At which biaxial strain in the (10-10) plane does the volume per atom of AlAgO2 (R-3m) reach 11.14 Å³, within 0.02 Å³? I ran r2SCAN calculations in the unnamed plane-wave code to find out. The runs are limited to the following settings: 0, +0.8, +1.6 and +2.4 %.

First run at +2.4 %: 11.41 Å³. The value so far is too high. Since stretching a crystal usually gives it more volume, the next run goes to +0.8 %, which gives 11.14 Å³. That meets the target of 11.14 Å³ within the tolerance. The search is finished.